TiTe2 (CdI2 type): the pressure that gives a wanted shortest interatomic distance

We searched for the pressure that brings the shortest interatomic distance of TiTe2 (CdI2 type) to 2.689 Å within 0.005 Å, using PBE+D3(BJ) in the unnamed code. No setting other than -2, -1, 0, 0.3, 0.7, 1.5, 3, 5, 7.5 and 10 GPa can be run.

The run at 0 GPa comes first and gives 2.748 Å. So far the result is too high, and pressure usually brings the atoms closer together. The search therefore moves to 5 GPa, with 2.706 Å. A straight line through the last two runs reaches the target near 7.02 GPa. The nearest available setting, 7.5 GPa, gives 2.690 Å. That is within tolerance, so no further run is needed. The search took three runs.